Sought here is the pressure at which ReMoS4 (P2_1/m) attains a lattice parameter b of 3.1140 Å, within 0.0030 Å, as calculated with rev-vdW-DF2 in CP2K 2026.2. At present, runs can be set up at 0, 2, 4 and 8 GPa only.

At 4 GPa, the first run gives 3.1381 Å.

It is known that pressure usually shortens the lattice parameters. As the current value is too high, the next setting is 8 GPa, and it gives 3.1140 Å. Since the result falls within the tolerance of the target, the search ends.